Tuning the volume per atom of GaInTeSe (P-6m2) by biaxial strain in the (0001) plane

For GaInTeSe (P-6m2), the biaxial strain in the (0001) plane is varied until the volume per atom comes within 0.03 Å³ of 29.90 Å³, with each setting calculated in VASP at the PBE+D3(BJ) level. Runs are restricted to the settings -0.5, 0, +0.5 and +1 %.

The search is started at 0 %, where 29.68 Å³ is found.

Because stretching a crystal usually gives it more volume and the current value is too low, +0.5 % is chosen for the next run. It yields 29.89 Å³. The search therefore ends, the target of 29.90 Å³ having been reached within the tolerance after two runs.